**Finding a wanted transverse speed of sound among crystals of four elements**

Among 13 crystals of four elements, I searched for one with a transverse speed of sound of 1.48 km/s, within 0.04 km/s. The calculations used Stillinger-Weber in LAMMPS 22 Jul 2025, one candidate per run. Here is the volume per atom of each candidate, taken from earlier calculations.

```
candidate    structure  volume per atom (Å³)
Zn2Cd3HgS6          Cm                 23.10
Zn3CdHgTe5          Cc                 30.45
Zn3Hg5Se4S4         Cm                 24.47
Cd3TeSeS          Pmm2                 28.63
Cd2Hg3Se2S3        R3m                 26.16
ZnCdHg4Te6          Cm                 32.80
ZnCd3Te2S2        Cmm2                 27.75
Zn5Hg2Te6Se       Imm2                 28.91
ZnHg2TeS2         Imm2                 26.00
Cd2HgTe2Se       I-4m2                 31.70
ZnCd3SeS3         P3m1                 24.32
Zn8TeSe3S4        P3m1                 22.21
Cd2Hg2Te3Se       P3m1                 32.39
```

Earlier results for crystals of four elements show that those with a larger volume per atom mostly have a lower transverse speed of sound. I used that to choose among the candidates.

Cd2Hg2Te3Se came first. Its transverse speed of sound is 1.61 km/s. That is too high. So the next candidate has a larger volume per atom: ZnCdHg4Te6, at 32.80 Å³. It gives 1.49 km/s. That settles it, after two runs in total.